Picking one of the crystals with the cubic perovskite structure by its band gap

Out of 11 crystals with the cubic perovskite structure, which has a band gap of 4.653 eV, within 0.200 eV? I computed candidates one after another with r2SCAN+D3(BJ) in the unnamed code.

For all candidates the mean atomic mass is known already:

| candidate | mean atomic mass (u) |
|---|---|
| LaAlO3 | 42.8 |
| LiTaO3 | 47.2 |
| KMgF3 | 24.1 |
| LiWO3 | 47.8 |
| RbWO3 | 63.5 |
| NaWO3 | 51.0 |
| SrTiO3 | 36.7 |
| KTaO3 | 53.6 |
| KZnF3 | 32.3 |
| TaAgO3 | 67.4 |
| KWO3 | 54.2 |

For crystals with the cubic perovskite structure, previous calculations show mean atomic mass and band gap mostly moving in opposite directions: a higher mean atomic mass, a smaller band gap. The choice follows from that. SrTiO3 goes first and gives a band gap of 2.282 eV. Too low. A lower mean atomic mass should help, so the next candidate is KMgF3, with a mean atomic mass of 24.1 u. It gives 8.406 eV. A straight line through the last two results puts the target at a mean atomic mass of about 31.8 u. Closest among those left is KZnF3 (32.3 u), which gives 4.667 eV. It matches 4.653 eV, which ends the search after three runs.